# Tuning the density of HfMoP2 (P-3m1) by strain along [11-20] under uniaxial stress

The study seeks the strain along [11-20] under uniaxial stress at which HfMoP2 (P-3m1) has a density of 8.59 g/cm³, within 0.01 g/cm³. We run PBE in GPAW to find it. Runs are available at 0, +1.2, +2.4 and +3.6 % and at no other setting.

Our first run uses 0 % and returns 8.64 g/cm³.

With the value too high, the study turns to the side that the physics favours, because stretching a crystal usually lowers its density. It runs +1.2 % and obtains 8.59 g/cm³. The result lies within the tolerance, which ends the search after two runs.